The question is which biaxial strain in the (010) plane gives GeSnTe2 (Pmn2_1) a volume per atom of 31.2 Å³, to within 0.1 Å³, and it is answered by rVV10 calculations in the unnamed code. Here the available settings are -2.25, -1.5, -0.75 and 0 %, and results exist for no others.

Starting at 0 %, the result is 32.0 Å³. As the value we have is too high, we use the fact that stretching a crystal usually gives it more volume to decide where to go next. This points to −0.75 %, for which the calculation gives 31.6 Å³. Drawing a straight line through the last two results, we expect the target near −1.50 %. We therefore run at −1.5 %, the closest available setting, and obtain 31.3 Å³. The result agrees with 31.2 Å³ to within the tolerance, and no further runs are needed.